I go through 15 crystals that contain tungsten one by one, calculating the formation energy with PBE in Quantum ESPRESSO, until one is within 0.1000 eV/atom of -2.1755 eV/atom. Table of mean nearest-neighbour distance for the candidates, taken from earlier calculations:

| candidate | mean nearest-neighbour distance (Å) |
|---|---|
| WMoSi2Ge2 (Cmmm) | 2.64 |
| CaWO4 (I4_1/a) | 1.92 |
| HfWN (Cm) | 2.13 |
| TiW (CsCl type) | 2.75 |
| NbWMoSi6 (Imm2) | 2.63 |
| AlWN2 (P3m1) | 1.91 |
| TaNbWC3 (P-62c) | 2.13 |
| HfWN2 (Ama2) | 2.20 |
| TiWMoC2 (R3m) | 2.12 |
| TiWN2 (R-3m) | 2.13 |
| WMo4 (C2/m) | 2.74 |
| Na4WMoO8 (F-43m) | 1.98 |
| WMoSiC (Pmm2) | 2.29 |
| TiAl10W (P312) | 2.78 |
| Ca2WMoO8 (I-4) | 1.91 |

In earlier results for crystals that contain tungsten, mean nearest-neighbour distances and formation energies mostly rise together, a larger mean nearest-neighbour distance with a higher formation energy. That guides which candidate I try.

First candidate: CaWO4. Its formation energy comes out as -2.6414 eV/atom. The result is too low. Next is TiWMoC2, with a mean nearest-neighbour distance of 2.12 Å, which is larger. It gives -0.2563 eV/atom. The linear estimate from the last two results is a mean nearest-neighbour distance of roughly 1.96 Å. The closest remaining candidate is Na4WMoO8, at 1.98 Å. Result: -2.1178 eV/atom. That is the one. I stop here.